## The strain along [010] under uniaxial stress that gives Si5Ge (Pmma) a chosen minimum direct gap

Task: find the strain along [010] under uniaxial stress at which the minimum direct gap of Si5Ge (Pmma) reaches 0.707 eV, within 0.010 eV. Calculations with r2SCAN in VASP answer this. At -2.4, -1.6, -0.8 and 0 % a run is possible, and at no other setting.

The first run, at 0 %, gives 0.890 eV. Already at an end of the range, the first run gave a value that is too high. That leaves settings on one side only. Next is −1.6 %, which gives 0.705 eV.

That meets the target: −1.6 %, with 0.705 eV, after two runs. Exactly 0.707 eV lies at about −1.583 %, interpolating between runs.